### Electron affinity among films that contain copper

The task is to find, among 11 films that contain copper, a crystal whose electron affinity is 4.522 eV to within 0.040 eV. The electron affinity is computed with LDA in GPAW 26.7.0, one crystal after another. Each crystal structure was first relaxed with PBE, and the calculations started from these geometries. The table below lists the band gap for each candidate, taken from earlier calculations.

| candidate | crystal structure | film | band gap (eV) |
|---|---|---|---|
| Cu3AgO2(0001) | – | 12 Å, O at the surface | 0.790 |
| GaCuS2(110) | I-42d | 3.8 Å | 2.074 |
| Cu6Ag2SeO3(0001) | – | 12 Å, Se at the surface | 0.897 |
| GaCuSe2(110) | I-42d | 6.0 Å | 0.755 |
| InCuSe2(110) | I-42d | 4.2 Å | 1.183 |
| CuAgAs2S2(100) | Pmn2_1 | 5.8 Å | 0.996 |
| CuSi2P3(11-20) | P3m1 | 3.8 Å | 0.819 |
| AlCuSe2(110) | I-42d | 10.0 Å | 1.220 |
| CuAgBr2(11-20) | P3m1 | 4.2 Å | 1.292 |
| CuInS2(110) | I-42d | 9.9 Å | 0.529 |
| Cu2HgI4(101) | I-42m | 16.7 Å | 0.774 |

Previous results for films that contain copper indicate that the electron affinity is mostly smaller when the band gap is larger. That helps us choose among the candidates.

We start with Cu3AgO2(0001) and obtain 4.956 eV. The value exceeds the target, so AlCuSe2(110), with a larger band gap of 1.220 eV, comes next and gives 4.390 eV. Fitting a straight line to the last two results points to a band gap of about 1.120 eV. The nearest candidate left is InCuSe2(110) with 1.183 eV, and we find 4.158 eV. This is a step in the wrong direction: InCuSe2(110) moved away from the target even though the band gap suggested otherwise. We carry on. As the value falls short of the target, the next candidate is chosen with a smaller band gap. This is CuSi2P3(11-20) (0.819 eV), which yields 4.517 eV. The search ends here, since this is the crystal we wanted.